The question was at which biaxial strain in the (0001) plane the minimum direct gap of Si3N4 (P6_3/m) would be 4.31 eV, with a tolerance of 0.02 eV. It was answered by runs with PBEsol in the unnamed code. Only the settings -2.4, -1.6, -0.8 and 0 % were open to calculation.

At -2.4 %, the starting point, the result was 4.08 eV. The first run, at an extreme setting, had fallen short of the target. With only one direction open, -1.6 % came next. Its result was 4.21 eV. The straight line through the two most recent results crossed the target near -0.98 %. At -0.8 %, the nearest available setting, the result was 4.32 eV. The target of 4.31 eV was thereby met within the tolerance, and the search ended after three runs.